For NaVO3 (C2/c), the biaxial strain in the (001) plane is to be found at which the in-plane stress equals -0.575 GPa within 0.100 GPa. Runs are made with PBE in SIESTA 5.4.2. The available settings are restricted to -2, -1, +1 and +2 %.

The first run, at +1 %, gives 0.580 GPa. Because more stretching needs more tensile stress, a value that is too high indicates on which side the search should continue. Accordingly, -2 % is tried next, and -1.295 GPa is obtained. The last two runs, joined by a straight line, put the target at roughly -0.8 %. The run is made at -1 %, the nearest available setting, and gives -0.629 GPa. With this result inside the tolerance, the search is complete after three runs.